## Identifying a crystal with a chosen maximum zone-centre phonon frequency without LO shift among crystals of four elements

The maximum zone-centre phonon frequency without LO shift is to be calculated, candidate by candidate, for 11 crystals of four elements until one matches 800.25 cm⁻¹ within 20.00 cm⁻¹. All runs use MACE-MPA-0 in MACE.

Known values of mean atomic mass for the candidates are as follows.

```
candidate    structure  mean atomic mass (u)
CaHfAl2O6        I-42m                    37
CaGaSnH           P3m1                    57
AlGaBi2O6           R3                    61
SrCa2BiP        P4/mmm                    82
Mg4SiSnO8          I-4                    27
MnFeNi5Pd       P4/mmm                    64
Ni3PdPt4Si8         Pm                    80
MnFe2NiGe2        P3m1                    62
Al2GaAs2P         Imm2                    51
Ba3Ti2SnO9      P4/mmm                    51
Cs2LiGaI6       P4/mmm                   110
```

Earlier results for crystals of four elements show that a higher mean atomic mass mostly goes with a lower maximum zone-centre phonon frequency without LO shift, which guides the choice of candidates. Starting with Ni3PdPt4Si8, we obtain a maximum zone-centre phonon frequency without LO shift of 408.59 cm⁻¹. The result falls short of the target. We turn to Al2GaAs2P, whose mean atomic mass is lower at 51 u, and obtain 395.81 cm⁻¹. Al2GaAs2P departs from the rule of thumb, as its result lies further from the target. Factors beyond mean atomic mass play a role. To raise the result, the search moves to a lower mean atomic mass with Mg4SiSnO8 (27 u), which gives 818.31 cm⁻¹. This crystal meets the target of 800.25 cm⁻¹ within the tolerance, so the search stops here.